Finding a crystal with a target density among crystals that contain lithium

The task is to find which of 10 crystals that contain lithium reaches a density of 1.49 g/cm³ ±0.20 g/cm³. Candidates are run one by one with RPBE in GPAW.

Candidates and their known mean atomic mass:

| candidate | structure | mean atomic mass (u) |
|---|---|---|
| Li4Zn4AsP3 | P-43m | 38.09 |
| Li3P | P6_3/mmc | 12.95 |
| Li3Sb | P6_3/mmc | 35.65 |
| LiAl2 | fluorite | 20.30 |
| Li3Al2 | R-3m | 14.96 |
| LiPt7 | Fm-3m | 171.56 |
| LiZnAs | half-Heusler | 49.08 |
| LiNbO3 | P4/mbm | 29.57 |
| LiSi2 | CdI2 type | 21.04 |
| LiAg2 | P-3m1 | 74.23 |

Going by past results for crystals that contain lithium, those with a higher mean atomic mass mostly show a higher density, and the candidate is chosen accordingly.

First up: LiNbO3, giving 4.19 g/cm³. Since the value is too high, the next candidate is Li3P, whose mean atomic mass is lower (12.95 u). Result: 1.41 g/cm³. It matches 1.49 g/cm³, which ends the search after two runs.